## Finding the right pressure for a chosen volume per atom in MgGeAs2 (I-42d)

The goal is a volume per atom of 23.971 Å³ for MgGeAs2 (I-42d), give or take 0.080 Å³. The question is what pressure gets there. We use Hartree-Fock calculations in the unnamed code to find out. Runs were possible at a fixed set of settings only. These were 0, 1.5, 3 and 4.5 GPa.

A first calculation at 1.5 GPa gives 24.934 Å³. The search tries 3 GPa next and gets 24.433 Å³. The reason for this choice is simple. The value was too high, and pressure lowers the volume per atom.

A straight line through the last two runs hits the target at about 4.4 GPa. The nearest available setting is 4.5 GPa. It gives 23.977 Å³. This is close enough to the target of 23.971 Å³. The search stops after three runs.